**Matching the density of NaAs3H2O9 (P-1) to a goal through the biaxial strain in the (001) plane**

The question here is at which biaxial strain in the (001) plane the density of NaAs3H2O9 (P-1) reaches 3.697 g/cm³, within 0.004 g/cm³. We answer it with PBEsol calculations in VASP 6.6.1. The available settings are limited to -1, -0.5, 0, +0.5 and +1 %.

The first run, at 0 %, gives 3.720 g/cm³. Our current value is too high, and stretching a crystal usually lowers its density. The search therefore moves to +1 %, which gives 3.676 g/cm³. A linear estimate from the last two runs points to about +0.52 %. The nearest setting we can use is +0.5 %, and it gives 3.699 g/cm³. The result falls within the tolerance, so the search is finished after three runs.